**A wanted minimum direct gap among crystals of three elements**

Task: among 15 crystals of three elements, find one with a minimum direct gap of 1.730 eV, within 0.200 eV. The minimum direct gap is calculated one candidate at a time with TASK in GPAW 26.7.0. All crystals were relaxed with PBEsol first.

The mean atomic mass is already known for every candidate:

```
candidate,mean atomic mass (u)
Cd2TeSe (P3m1),107.85
AlBP2 (P-4m2),24.93
Al3SbP2 (I-4m2),44.11
RbMnSb (P4/nmm),87.39
Hg2SeS (P3m1),128.05
TiNiSi (half-Heusler),44.88
K3TeF (Pm-3m),52.78
AlGa5As6 (P3m1),68.76
CaZrO3 (cubic perovskite),35.86
Mg3Cd3Sb4 (P-42m),89.72
Al3NO3 (R-3m),20.42
Mg3Cd3As4 (P-42m),70.98
YScN2 (C2/m),40.47
Al3InN4 (P3m1),31.47
HgCdTe2 (Pmn2_1),142.05
```

Earlier results for crystals of three elements show that a higher mean atomic mass mostly goes with a smaller minimum direct gap. This guides the choice. The first candidate is Cd2TeSe. Its minimum direct gap comes out as 1.520 eV. Too low. A crystal with a lower mean atomic mass comes next: Mg3Cd3Sb4, at 89.72 u. It gives 0.340 eV. The rule of thumb fails for Mg3Cd3Sb4, whose result drifted from the target. More than mean atomic mass is at work. To bring the value up, the next candidate has a lower mean atomic mass: AlGa5As6 (68.76 u). It returns 1.666 eV. This is the crystal that was looked for.